This search goes through 10 crystals that contain sulfur to find one whose minimum direct gap is 3.4 eV, within 0.1 eV. Candidates are run one at a time with PBEsol in VASP.

The table below lists the mean atomic mass of each candidate, which is already known.

```
candidate          mean atomic mass (u)
Ge2BiSbS5 (Cm)                       71
Na4SiCS6 (C2)                        27
Cd7Se2S5 (I-4m2)                     79
Li4H4SeSO10 (P1)                     15
Cd4Se3S (Cm)                         90
Cs2MgS2O6 (R-3m)                     41
CdPb2SeS2 (P-3m1)                   112
Ag6BiPS6 (R3)                        77
Pb4TeS3 (Cm)                        132
ZnS2O5 (Pbcn)                        26
```

The search is guided by a trend seen in earlier results for crystals that contain sulfur. Those with a higher mean atomic mass mostly have a smaller minimum direct gap.

For the first candidate, Ag6BiPS6, the calculation gives 1.5 eV.

The result is below the target. We move to a crystal with a lower mean atomic mass, Na4SiCS6 at 27 u, and obtain 1.7 eV.

Since the value is too low, we pick Li4H4SeSO10, whose mean atomic mass is lower at 15 u. The calculation gives 4.3 eV.

Drawing a straight line through the last two results, we expect the target near a mean atomic mass of 19 u. The closest remaining candidate is ZnS2O5 at 26 u, which gives 3.4 eV.

This crystal therefore meets the target of 3.4 eV, and the search is complete after four runs.